Search over strain along [100] under uniaxial stress for BaTiO3 (P4mm). Target transverse strain: 0.46 % ± 0.05 %. Method MACE-MPA-0, program MACE. Runs are possible only at -1, -0.5, +0.5 and +1 %.

The first calculation, at +1 %, returns -0.43 %.

As a crystal that is stretched in one direction usually shrinks across it, a value that is too low calls for a step toward -0.5 %. That run gives 0.24 %.

A straight line through the last two runs reaches the target near -0.99 %. Nearest available setting -1 % gives 0.49 %.

The target is met within tolerance after three runs. No further runs.